Aim of these runs: find the share of Sb replaced by As at which the lattice parameter c of GaAlSb2 (R3m) comes to 20.96 Å within 0.08 Å. Method: PET-MAD-S 1.6, program: UPET. Runs are possible at 0, 25, 50, 75 and 100 % only, so I have to work with those points.

At 75 % the first run gives 20.14 Å. That is too low, and one run does not tell me which way to move, so I try 25 % next. It gives 20.98 Å. This is close enough to 20.96 Å, and the search ends.